Tuning the volume per atom of MnI2 (C2/m) by strain along [010] under uniaxial stress

To find the strain along [010] under uniaxial stress that gives MnI2 (C2/m) a volume per atom of 31.10 Å³ (within 0.02 Å³), we ran a series of LDA calculations in CP2K. Only the settings -1.6, -0.8, 0, +0.8 and +1.6 % can be used here, so any value in between has to be judged from these runs.

We start at +0.8 %. This gives 31.00 Å³.

At this point the result is too low. It is known that stretching a crystal usually gives it more volume. Following that, the next run uses +1.6 %, and the value there is 31.10 Å³. This is acceptably close to the target of 31.10 Å³, so the search is complete.